We looked for the biaxial strain in the (010) plane that brings the minimum direct gap of V2ZnO6 (C2/m) to 2.65 eV, with a tolerance of 0.01 eV, using r2SCAN in VASP. Only the settings -3, -1.5, 0, +1.5 and +3 % were possible for the runs.

The first run, at 0 %, gives 2.51 eV.

The result is too low. With only one point the direction is unclear, so we checked +3 % as well: 2.65 eV.

We stopped here, since this result is within the tolerance. In total the search took two runs.